# Memo: number of layers needed to reach a target electron affinity for SnO (P4/nmm)

To find the number of layers that brings the electron affinity of SnO (P4/nmm) to 3.958 eV (within 0.080 eV), a series of PBE+D3(BJ) calculations was run in VASP. Only the following settings can be checked: 1, 2, 3 and 5 layers.

First, at 2 layers: 3.478 eV.

The result falls short of the target, and a single run cannot tell which way to move. At 5 layers, the second run gives 3.981 eV.

That is within tolerance of the target, so the search stops here.